**Volume per atom of crystals that contain indium: search for a target value**

Which of 12 crystals that contain indium has a volume per atom of 25.0 Å³ within 0.9 Å³? Candidates are calculated one after the other with PBE in VASP. The following table lists the candidates with their mean atomic masses, which are known beforehand.

| candidate | mean atomic mass (u) |
|---|---|
| In3O2 (P-6m2) | 75.3 |
| InB3As4 (Pmm2) | 55.9 |
| In2Ge (P6/mmm) | 100.8 |
| Ga2InN3 (Cmc2_1) | 49.4 |
| InTe4 (R-3m) | 125.0 |
| InP (Pm-3m) | 72.9 |
| Al3InN4 (I-42m) | 31.5 |
| In2BiSb (P-4m2) | 140.1 |
| NaInTe (P-6m2) | 88.5 |
| In2S (Amm2) | 87.2 |
| LiIn (Fd-3m) | 60.9 |
| GaIn5As6 (P3m1) | 91.1 |

For crystals that contain indium, earlier results indicate that a higher mean atomic mass mostly goes with a larger volume per atom. The next candidate is chosen on this basis.

The search starts with In2BiSb, which gives 38.4 Å³. The result exceeds the target. The next candidate has a lower mean atomic mass: GaIn5As6 (91.1 u), which gives 28.6 Å³. The linear estimate is a mean atomic mass of about 73.1 u. Among the candidates not yet calculated, InP is closest with 72.9 u. It gives 25.3 Å³. With this result the target of 25.0 Å³ is met. This is the crystal sought.